The aim is to find, among 12 crystals of space group Pmmm that contain oxygen, one whose lattice parameter a comes to 3.117 Å, within 0.040 Å. I ran SevenNet-l3i5 in SevenNet for one candidate at a time.

I already had the mean atomic mass of each candidate. The list follows.

```
candidate,mean atomic mass (u)
Zr2HfSiO8,43.08
Zr3HfO8,48.35
TaNbO4F2,46.98
BaMgHfTiO6,48.40
CdCoO2,50.84
TiNbV2O8,30.89
Zr3NbO8,41.21
Zr2SiGeO8,34.26
BaZrHfPbO6,71.02
HfV3O8,38.28
Si3GeO8,23.74
HfTi2GeO8,39.57
```

I chose candidates using a trend from earlier results for crystals of space group Pmmm that contain oxygen. Within this group, a higher mean atomic mass is mostly accompanied by a larger lattice parameter a.

I calculated BaZrHfPbO6 first. The result was 4.209 Å. To bring the value down, I turned to a crystal with a lower mean atomic mass. That was Zr2HfSiO8, at 43.08 u, which gave 3.136 Å. This crystal is the one I was looking for, so the search ends here.